# The pressure at which SiO2 (P3_121) reaches a given band gap

The runs below search for the pressure that gives SiO2 (P3_121) a band gap of 7.12 eV, allowing 0.05 eV either way. They were done with r2SCAN+D3(BJ) in GPAW 26.7.0. The geometries were not relaxed with the method used for the values here, but with PBE. Within this data set, results can only be looked up at 0, 5, 10 and 20 GPa.

The first setting tried is 0 GPa, and the result is 6.40 eV. The first run used a setting at one end of the available range, and its value came out too low. Only settings on one side of it remain, so the next run uses 10 GPa. It gives 7.10 eV. This is within the tolerance, and the search ends after two runs.